Target: a band gap of 2.59 eV for BaHgF4 (R-3m), with a tolerance of 0.01 eV. We vary the pressure and calculate each case with PBE in GPAW. The crystal structures were relaxed beforehand with PBEsol, a different method from the one used here. The settings we can actually compute are 0, 2, 4 and 8 GPa, and no others.

The first run, at 0 GPa, gives 2.46 eV. The first run used a setting at the end of the range. Its result was too low. Only settings on one side remain. The next run uses 2 GPa. It gives 2.53 eV.

A linear estimate through the last two runs points to about 3.7 GPa. We run the nearest setting, 4 GPa, and obtain 2.59 eV. The result matches 2.59 eV within the tolerance, which ends the search after three runs.

Here are all of those runs together, in the order we ran them.

| pressure (GPa) | band gap (eV) |
|---|---|
| 0 | 2.46 |
| 2 | 2.53 |
| 4 | 2.59 |